The aim is to identify one of 14 crystals of space group P4/nmm with a phonon-limited resistivity at 300 K of 16.23 μΩ cm, accurate to 1.00 μΩ cm, and PBEsol calculations in the unnamed code are carried out candidate by candidate.

As a starting point, the Drude plasma energy of every candidate is available from earlier calculations, and these values are given in the following table.

<table>
<tr><th>candidate</th><th>Drude plasma energy (eV)</th></tr>
<tr><td>NiRu</td><td>7.0</td></tr>
<tr><td>MgAlSi</td><td>7.0</td></tr>
<tr><td>CaGaN</td><td>4.2</td></tr>
<tr><td>VSiGe</td><td>4.5</td></tr>
<tr><td>InCu2</td><td>9.3</td></tr>
<tr><td>NbGeSb</td><td>2.2</td></tr>
<tr><td>WMo</td><td>7.6</td></tr>
<tr><td>TiAu</td><td>4.0</td></tr>
<tr><td>TiRuGe</td><td>3.3</td></tr>
<tr><td>TiVSi</td><td>3.8</td></tr>
<tr><td>NiPtGe</td><td>3.5</td></tr>
<tr><td>TiCu</td><td>4.5</td></tr>
<tr><td>YTiSn</td><td>2.4</td></tr>
<tr><td>ZrTiGe</td><td>3.6</td></tr>
</table>

Since earlier results for crystals of space group P4/nmm show that those with a higher Drude plasma energy mostly have a lower phonon-limited resistivity at 300 K, the Drude plasma energy of each candidate offered a guide to where its phonon-limited resistivity at 300 K would lie.

Calculated first, InCu2 has a phonon-limited resistivity at 300 K of 4.85 μΩ cm. Too low a result leads next to WMo, whose Drude plasma energy of 7.6 eV is lower, and the calculation gives 6.29 μΩ cm. Because the last value is too low, NiRu is chosen next for its lower Drude plasma energy of 7.0 eV, yielding 9.73 μΩ cm. As the result falls short of the target, the search turns to a crystal with a lower Drude plasma energy, namely VSiGe (4.5 eV), and obtains 12.75 μΩ cm. Since the target is undershot, the next candidate is TiAu, whose Drude plasma energy is lower at 4.0 eV, and it returns 15.54 μΩ cm. As this result meets the target within the tolerance, this crystal is the one being looked for, and the search was complete after five runs.